This page records a search for the biaxial strain in the (100) plane that brings the volume per atom of TiO2 (I4_1/amd) to 11.714 Å³ (tolerance 0.030 Å³), using PET-OMAD-S as implemented in UPET. The setting may take the values -1.5, 0, +1.5 and +3 % and no others.

At 0 %, the initial calculation yields 11.297 Å³.

So far the value is too low. It is known that stretching a crystal usually gives it more volume. The search therefore continues with +3 %, and the result is 11.694 Å³.

This result is close enough to the target, within the stated tolerance, and the search ends at this point.